Calculations with PBEsol in GPAW are used to locate the biaxial strain in the (001) plane at which GaInSbAs (Pmm2) has an in-plane stress of -0.652 GPa, within 0.100 GPa. Calculations are available only at -1.5, -0.75, +0.75 and +1.5 %.

The search starts at +1.5 %, where the result is 1.065 GPa. It is known that more stretching needs more tensile stress. Given a result that is too high, the search continued with +0.75 %, which gave 0.568 GPa. A linear estimate from the last two runs places the target near -1.09 %. The closest setting that can be used is -0.75 %, and it yields -0.601 GPa. This lies within the tolerance, and the search ends after three runs.

Every run mentioned above appears in the following table, ordered as the runs were carried out.

```json
[
  {"strain (%)": 1.5, "in-plane stress (GPa)": 1.065},
  {"strain (%)": 0.75, "in-plane stress (GPa)": 0.568},
  {"strain (%)": -0.75, "in-plane stress (GPa)": -0.601}
]
```